Matching a target elastic constant C11 within crystals that contain hafnium

Which of 9 crystals that contain hafnium has an elastic constant C11 of 185 GPa, within 10 GPa? The elastic constant C11 is calculated with optB88-vdW in CP2K 2026.2, one candidate at a time.

Values of volume per atom, known from earlier calculations, are as follows for each candidate.

| candidate | volume per atom (Å³) |
|---|---|
| HfPdSn (half-Heusler) | 21.7 |
| Cs2HfI6 (Fm-3m) | 44.4 |
| HfS2 (P6_3mc) | 22.5 |
| Hf3SeS5 (R3) | 22.5 |
| Hf2Pd (I4/mmm) | 19.5 |
| Hf3Te5Se (R3) | 30.9 |
| HfRu (CsCl type) | 16.9 |
| HfSnS4 (P-3m1) | 22.9 |
| HfB (rock salt) | 14.1 |

For crystals that contain hafnium, earlier results suggest that a larger volume per atom usually comes with a lower elastic constant C11, so the choice follows that trend.

We start with Hf3Te5Se, which gives 88 GPa. This is too low, so a crystal with a smaller volume per atom is taken next: HfSnS4, with 22.9 Å³. It gives 136 GPa. A linear estimate places the target near a volume per atom of 14.7 Å³. The next candidate is HfB (14.1 Å³), the closest of those remaining, with a result of 397 GPa. A straight line through the last two results puts the target at a volume per atom of about 21.2 Å³. Of the remaining candidates, HfPdSn comes nearest (21.7 Å³) and gives 179 GPa. Since this value is within the tolerance of the target, the crystal is the one sought, found after four runs.